Finding a crystal with a set maximum atomic spin moment among crystals that contain nickel

We searched 15 crystals that contain nickel for one with a maximum atomic spin moment of 1.8 μB (within 0.1 μB). Candidates were calculated one after another with PBEsol in VASP. Values of mean nearest-neighbour distance for all candidates were available from earlier calculations:

| candidate | mean nearest-neighbour distance (Å) |
|---|---|
| Fe8Co4NiPd3 (Pmm2) | 2.48 |
| FeCoNi2 (I-4m2) | 2.45 |
| Na5NiSN2 (P4/mmm) | 2.21 |
| Ti2CoNiO6 (R3) | 1.90 |
| MnFe5Co2Ni2 (P4/mmm) | 2.42 |
| Co2NiRhRu (Cm) | 2.49 |
| MnNi6Pd5 (P4/mmm) | 2.56 |
| La4NiCuO8 (Cmmm) | 2.17 |
| MnFeNi6 (Fm-3m) | 2.48 |
| FeCoNi4Pt6 (I4/mmm) | 2.61 |
| MnFeNi2 (Cmmm) | 2.47 |
| Co4Ni3PtB4 (Amm2) | 2.09 |
| TiFeNiPt (P4mm) | 2.45 |
| Fe3NiAs2 (Pmn2_1) | 2.28 |
| FeCoNi2 (Pmm2) | 2.45 |

We used a trend from earlier results for crystals that contain nickel: those with a larger mean nearest-neighbour distance mostly have a larger maximum atomic spin moment.

The first candidate was TiFeNiPt, and its maximum atomic spin moment came out as 2.5 μB. Since the result was too high, we chose Fe3NiAs2, with a smaller mean nearest-neighbour distance (2.28 Å). Its result was 1.8 μB. That matched the target of 1.8 μB, and no further crystals were checked.